**Volume per atom of SiO2 (I4/mmm) as a function of biaxial strain in the (001) plane**

Target: a volume per atom of 17.53 Å³ ± 0.01 Å³ for SiO2 (I4/mmm). Parameter varied: biaxial strain in the (001) plane. Method: r2SCAN, VASP. No setting other than 0, +0.5, +1 and +1.5 % can be used in the runs.

An initial run at 0 % returns 17.43 Å³.

At this stage the result is too low, and stretching a crystal usually gives it more volume. Setting +1 % is therefore run next. It gives 17.62 Å³.

On a linear estimate the target lies at about +0.53 %. Of the settings available, +0.5 % is nearest. It gives 17.53 Å³.

This is within the tolerance, and the search ends.